Choice of a crystal with a prescribed effective electron mass from crystals that contain arsenic

Among 11 crystals that contain arsenic, one with an effective electron mass of 0.596 mₑ, within 0.020 mₑ, was sought by calculating candidates in sequence with GPAW 26.7.0 and PBE. The geometry of each crystal comes from a prior relaxation with r2SCAN.

I list below the minimum direct gap of the candidates, as known from earlier calculations.

```
candidate           minimum direct gap (eV)
PbSbAsO6 (P312)                         2.5
Al3Sb2As (I-4m2)                        0.9
In7As2P5 (C2)                           0.3
GaAl3As4 (Cm)                           1.1
As2Se3 (Pnma)                           0.8
AlIn2AsP2 (P3m1)                        0.7
Tl3AsS3 (R3m)                           1.1
Tl3AsO3 (R3m)                           1.9
Pb3As2O8 (C2)                           3.4
AlAs (zinc blende)                      2.0
Tl3AsSe3 (R3m)                          0.7
```

Earlier results for crystals that contain arsenic show that those with a larger minimum direct gap mostly have a larger effective electron mass, and I used this to guide the choice.

1. I began with In7As2P5, which gave 0.026 mₑ.
2. As the result was below the target, the next candidate needed a larger minimum direct gap. Tl3AsO3, with 1.9 eV, gave 0.603 mₑ.

That places the crystal within the tolerance, and the search among the candidates ended there.